Among 13 films that contain tellurium, we look for an electron affinity of 4.209 eV, within 0.060 eV. The electron affinity of each candidate is calculated in turn, with PBEsol in GPAW 26.7.0.

The following table gives the band gap for each candidate, as obtained in earlier calculations.

\begin{tabular}{lrrr}
\hline
candidate & crystal structure & film & band gap (eV) \\
\hline
Pb6Te3Se2S(010) & C2/m & 19.9 Å & 0.34 \\
YAgTe2(100) & P-42\_1m & 3.5 Å & 0.85 \\
Zn6TeSe3S2(100) & C2 & 11.9 Å & 1.63 \\
CdPbTeSe(11-20) & P3m1 & 6.9 Å & 1.55 \\
TeSe5(100) & C2 & 5.3 Å & 0.44 \\
CdTe(10-10) & wurtzite & 7.9 Å & 1.40 \\
Mg3HgTe3S(11-20) & P3m1 & 11.1 Å & 1.50 \\
HfTeO(11-20) & P3m1 & 7.1 Å & 1.48 \\
ZnCdTeSe(11-20) & R3m & 4.3 Å & 2.09 \\
SnPbTeS(11-20) & R3m & 4.3 Å & 1.18 \\
HfPt2TeSe5(010) & Cm & 3.8 Å & 0.52 \\
Zn3TeSeS(100) & Imm2 & 8.1 Å & 1.56 \\
TeO2(001) & P4\_32\_12 & 11.2 Å & 3.04 \\
\hline
\end{tabular}

We can use what is known about films that contain tellurium. In earlier results, those with a larger band gap mostly had a smaller electron affinity, and we choose the next candidate accordingly.

The search starts at Zn3TeSeS(100), and the electron affinity we obtain is 3.740 eV. That is too low, so we turn to a crystal with a smaller band gap: YAgTe2(100), with 0.85 eV. It gives 4.170 eV. This result agrees with 4.209 eV within the tolerance, and the search ends with this crystal after two runs.